We want to find the biaxial strain in the (0001) plane at which WMoSe2S2 (P3m1) has a band gap of 0.77 eV, give or take 0.02 eV. To find it, we run rev-vdW-DF2 calculations in CP2K. The available settings are limited to -2.4, -1.2, 0, +1.2 and +2.4 %.

The first run, at 0 %, gives 0.70 eV. The result falls short of the target, but one point alone gives no direction. A second run at +1.2 % yields 0.67 eV. A linear estimate from the last two runs points to about -2.8 %. The nearest setting we can use is -2.4 %, and it gives 0.78 eV. This lies within the tolerance around the target of 0.77 eV, and the search stops after three runs.